### Screening crystals that contain chlorine for a given density

Among 10 crystals that contain chlorine, which one has a density of 4.6 g/cm³, within 0.2 g/cm³? PET-OMAD-S calculations in UPET are run for one candidate at a time. Candidates and their known mean atomic mass:

```
candidate    structure  mean atomic mass (u)
Na2HgCl3         P-3m1                    59
ZnCl2           Pna2_1                    45
LiCuCl2         Pmn2_1                    35
K2TiCl6          Fm-3m                    38
Ba2Hf2SiCl5       Immm                    84
K2PbClF6         Fm-3m                    43
LiNiClO6          P312                    22
Ag2AuCl3         P-3m1                    87
Mg4PCl5          P-62m                    31
Ag5Br2Cl3         Immm                    81
```

Among crystals that contain chlorine, those with a higher mean atomic mass mostly have a higher density. The search uses this. The first candidate is K2PbClF6. Its density is 3.4 g/cm³. That is too low. So the next candidate has a higher mean atomic mass: Na2HgCl3, with 59 u. It gives 4.1 g/cm³. Too low. Next is a crystal with a higher mean atomic mass, Ag5Br2Cl3 at 81 u. Result: 6.3 g/cm³. Status: no match. Expected mean atomic mass range: 59 u to 81 u, from the results so far and the search rule. Untried candidates in this range: none. Closest result: Na2HgCl3, with 4.1 g/cm³.